The objective was a minimum direct gap of 1.664 eV (tolerance 0.020 eV) for GaInP2 (P-4m2), adjusted through the biaxial strain in the (001) plane. Runs were done in VASP 6.6.1 with G0W0@PBEsol. Structural relaxation had been done separately, with PBEsol. Runs were restricted to -2.4, -1.2, 0, +1.2 and +2.4 %.

A first calculation at 0 % returned 1.597 eV. Too low. A further run at +2.4 % was made to establish the direction and returned 1.398 eV.

A straight-line estimate through the last two results gave roughly -0.8 %. Rounded to the nearest available setting, -1.2 %, this yielded 1.656 eV. This satisfied the target value, 1.664 eV, within the tolerance. The search was stopped after three runs.

A complete log of the runs, in order of execution, follows.

| strain (%) | minimum direct gap (eV) |
|---|---|
| 0 | 1.597 |
| 2.4 | 1.398 |
| -1.2 | 1.656 |